Here the search runs over 13 films that contain aluminium, seeking an electron affinity of 3.02 eV within 0.06 eV. We compute one candidate at a time, with PBEsol in GPAW. Note for reference: the atomic positions and cells were relaxed with PBE before these calculations were run.

From earlier calculations, the candidates have these values of band gap:

```
candidate          crystal structure                     film  band gap (eV)
AlGa4P5(100)                    Imm2                    3.9 Å          1.977
AlN(11-20)                  wurtzite                    7.8 Å          2.684
AlInP2(11-20)                    R3m                   10.1 Å          1.076
Al3In2N5(11-20)                    –   8 Å, In at the surface          0.906
AlGaAsN(11-20)                  P3m1                    7.2 Å          0.465
Al4GaP5(100)                     I-4                   17.4 Å          0.906
Al2Ga2AsN3(010)                   Cm                    8.4 Å          0.892
AlBN2(010)                        Cm                    4.0 Å          1.113
AlGaBiSb(11-20)                  R3m                    4.5 Å          0.991
Al10Ga5As9P6(100)                  –   10 Å, P at the surface          0.788
AlAgSeS(010)                      Cc                   12.5 Å          1.621
AlAs(110)                          –  10 Å, As at the surface          0.754
AlInSbN3(100)                      –  10 Å, Sb at the surface          1.832
```

We choose with a rule drawn from earlier results for films that contain aluminium: a larger band gap mostly means a smaller electron affinity.

Our first choice is AlGaBiSb(11-20). Its electron affinity is 3.82 eV.

The result lies above the target. We therefore move to AlGa4P5(100), with a larger band gap of 1.977 eV, and obtain 3.77 eV.

Too high. The next candidate, AlN(11-20), has a larger band gap (2.684 eV) and gives 3.03 eV.

This result is within the tolerance of the target value, so the search stops, having needed three runs.